### Searching crystals of space group P-3m1 for a wanted minimum direct gap

The question: which of 8 crystals of space group P-3m1 has a minimum direct gap of 3.795 eV, within 0.100 eV? The minimum direct gap is calculated with PBE0 in PySCF, one candidate at a time. Before these calculations, all structures had been relaxed with r2SCAN.

We already know the mean atomic mass of every candidate. It is listed below:

| candidate | mean atomic mass (u) |
|---|---|
| CsAu3Te2 | 163.2 |
| CsAu3Se2 | 147.0 |
| Pb3Te2Se | 159.3 |
| SnPb2Te2Se | 144.5 |
| K3I2Cl | 67.8 |
| CsAu3S2 | 131.3 |
| KAgBr2 | 76.7 |
| AlGaCu2O4 | 36.0 |

We know something from earlier results. In crystals of space group P-3m1, the minimum direct gap is mostly smaller when the mean atomic mass is higher. The search uses this.

1. We start with CsAu3S2. The result is 3.454 eV.
2. Below the target, so we move to a lower mean atomic mass. KAgBr2 (76.7 u) yields 3.860 eV.

The target was 3.795 eV. This crystal meets it, so the search stops here.